Finding the biaxial strain in the (0001) plane that gives ZnTe (wurtzite) a set volume per atom

We calculate the volume per atom of ZnTe (wurtzite) with Stillinger-Weber in LAMMPS 22 Jul 2025 at several values of the biaxial strain in the (0001) plane until it equals 27.3 Å³ within 0.1 Å³. Runs are possible only at -3.6, -2.4, -1.2 and 0 %.

A first run at 0 % yields 28.4 Å³.

The value is too high. Since stretching a crystal usually gives it more volume, the next setting is -2.4 %, which gives 27.6 Å³.

The last two runs, joined by a straight line, point to about -3.3 %. At -3.6 %, the closest available, the result is 27.3 Å³.

This lies within the tolerance. Done after three runs.